The question was which strain along [0001] under uniaxial stress brings the uniaxial stress of Ga2O3 (R-3c) to -3.40 GPa, give or take 0.60 GPa. I answered it with r2SCAN runs in VASP. We can only run it at -2, -1, +1 and +2 %.

The first run, at +1 %, gave 3.15 GPa.

So far the value is too high. Since more stretching needs more tensile stress, the next setting should be -1 %. It gives -3.11 GPa.

This lies within the tolerance of the target. The search took two runs.